The question was which of 11 films with (100) faces has an ionisation energy of 5.167 eV, within 0.100 eV. I calculated the ionisation energy one candidate at a time with PBEsol in VASP 6.6.1. These calculations start from structures that had already been relaxed with PBE. I have listed the band gap for every candidate below, as known from earlier calculations.

```
candidate	crystal structure	film	band gap (eV)
Sr2RuMoO6(100)	I4/m	11.2 Å	0.2
YClO(100)	P4/nmm	9.8 Å	4.2
B2Te5(100)	I4/m	12.0 Å	0.6
HfO2(100)	P4_2/mnm	12.1 Å	3.9
KLaTi2O6(100)	I-42m	11.1 Å	2.3
Al3AsP2(100)	I-4m2	3.9 Å	2.0
LiP5(100)	Pna2_1	10.5 Å	0.6
SnO2(100)	rutile	9.7 Å	1.4
In2SeS(100)	Pmn2_1	8.2 Å	1.3
SiO2(100)	Pna2_1	5.1 Å	5.6
Mg2SiSnN4(100)	I-4	4.7 Å	0.7
```

Among films with (100) faces, a larger band gap has mostly gone with a higher ionisation energy in earlier results. That steered which candidate I picked next.

The first candidate was In2SeS(100), and its ionisation energy came out as 5.745 eV. The value was above the target. Going to a smaller band gap meant B2Te5(100), at 0.6 eV, which gave 5.100 eV. That puts it within the tolerance, so I stopped the search with this crystal.